At which share of Ti replaced by Al does the lattice parameter a of Ti2O3 (R-3c) come to 4.8804 Å, within 0.0200 Å? Calculations with BLYP+U, run in VASP, are used to settle this. Calculations are limited to a fixed set of settings, namely 0, 50, 75 and 100 %.

The search begins at 100 %, where the calculation gives 4.8365 Å. With the starting setting at the edge of what is available and its result below the target, the search can only proceed in one direction. It moves to 50 %, where the calculation returns 5.0740 Å. Since the results at 50 % and 100 % bracket the target, the workflow continues at 75 %, which lies between them, and obtains 4.9604 Å. The search ends without a setting that satisfies the tolerance. Its best result comes from 100 %, at 4.8365 Å. Since the target of 4.8804 Å falls between the values for the adjacent settings 75 % and 100 %, a linear estimate between them puts the matching setting near 91 %.